Using PBEsol in VASP 6.6.1, we look for the biaxial strain in the (001) plane that gives Hg2SeS (Cm) a volume per atom of 27.01 Å³, within 0.03 Å³. Calculations are available only at the following settings: -1.2, 0, +1.2 and +2.4 %.

The search starts at 0 %, where the calculation gives 27.24 Å³. The value so far is too high. Since stretching a crystal usually gives it more volume, the next setting lies on the side that corrects this, and it is -1.2 %. It gives 26.99 Å³. With this result inside the tolerance, the search is complete. It took two runs. An interpolation between the runs places the exact value of 27.01 Å³ at about -1.10 %.